### Looking among crystals that contain magnesium for one with a given minimum direct gap

The aim is to find, among 8 crystals that contain magnesium, a crystal whose minimum direct gap is 2.61 eV to within 0.10 eV. Each candidate is calculated in turn with PBEsol+D3 using SIESTA. The mean atomic mass is already known for every candidate and is listed below.

```
candidate	structure	mean atomic mass (u)
MgCdCl4	C2/m	46.42
MgBe2N2	P-3m1	14.07
Mg2HgSe2S	I-4m2	73.20
MgCd2Te3	P3m1	105.32
MgZnO2	I4_1/amd	30.42
MgHgTeSe	Pmm2	107.87
MgCd2Se3	P3m1	81.01
MgZnCl4	C2/m	38.58
```

Earlier results for crystals that contain magnesium show that those with a higher mean atomic mass mostly have a smaller minimum direct gap, which helps guide the choice of the next candidate.

Starting with MgCd2Se3, the calculation gives 1.16 eV.

That is too low, so the next candidate should have a mean atomic mass that is lower: MgCdCl4, with 46.42 u. It gives 4.06 eV.

From a straight line through the last two points, the target should lie at a mean atomic mass of around 63.72 u. Mg2HgSe2S, at 73.20 u, is the closest of those left and gives 1.27 eV.

Unfortunately this one ends without a hit. Every result so far, read together with the rule that steered the search, points to a mean atomic mass between 46.42 u and 73.20 u, and none of the candidates we haven't tried yet lies in that range. For the record, Mg2HgSe2S came closest to 2.61 eV with 1.27 eV.